Biaxial strain in the (11-20) plane as a control parameter for the density of LiNbO3 (R3c)

The biaxial strain in the (11-20) plane at which the density of LiNbO3 (R3c) reaches 4.598 g/cm³, within 0.006 g/cm³, was determined from HSE06 calculations performed with the unnamed plane-wave code. The search is limited to the values -1, -0.5, 0, +0.5 and +1 %, at which calculations can be performed.

The first calculation, performed at 0 %, yielded 4.664 g/cm³. The value obtained so far was too high. Since stretching a crystal usually lowers its density, the search moved to +0.5 %, which gave 4.632 g/cm³. From a straight line through the two most recent points, the target is expected at about +1.03 %. The run at +1 %, the nearest available setting, yielded 4.599 g/cm³. At +1 %, the value of 4.599 g/cm³ agrees with the target of 4.598 g/cm³, so no further runs were needed beyond these three runs.